Determination of the pressure at which TaCoRhRu (Pmmm) attains a specified lattice parameter b

For TaCoRhRu (Pmmm), the pressure is to be found at which the lattice parameter b equals 3.8065 Å within 0.0020 Å. Runs are made with PET-OMat-S in UPET 0.3.1. Runs are limited to the following settings: 0, 2.5, 5 and 7.5 GPa.

The initial run is carried out at 7.5 GPa and gives 3.7811 Å.

A value that is too low has been obtained up to this point. Given that pressure usually shortens the lattice parameters, the next run is made at 2.5 GPa. The result is 3.8074 Å.

Agreement with the target within the tolerance is reached, and the search is closed, two runs having been made.

The exact target, 3.8065 Å, corresponds to about 2.67 GPa when the runs are interpolated.